The task was to find the uniaxial strain along z that brought the pressure of MoSi2 (I4/mmm) to 5.6 GPa, within 0.3 GPa. Each run was a PBE calculation done in the unnamed code. We could only run calculations at -3, -2.5, -2, -1.5, -1, -0.5, +0.5, +1, +1.5, +2, +2.5 and +3 %, so we limited the search to these settings.

The first run, at -1.5 %, gave 3.5 GPa. We were too low at this stage. Since stretching a crystal lowers the pressure in it, we moved to -3 %, on the side that should correct this. That run gave 7.5 GPa. We drew a straight line through the last two results. It crossed the target at about -2.29 %, so we ran the nearest available setting, -2.5 %, and got 6.1 GPa. The target lay between the results at -2.5 % and -1.5 %, so we tried -2 %, which lies between them. It gave 4.8 GPa. Neither -2.5 % nor -2 % gave a result within the tolerance, although the target of 5.6 GPa fell between them, and no setting lay between these two. The best we could do was -2.5 %, at 6.1 GPa. Drawing a straight line between the two results, we estimated that the target would be reached at about -2.31 %.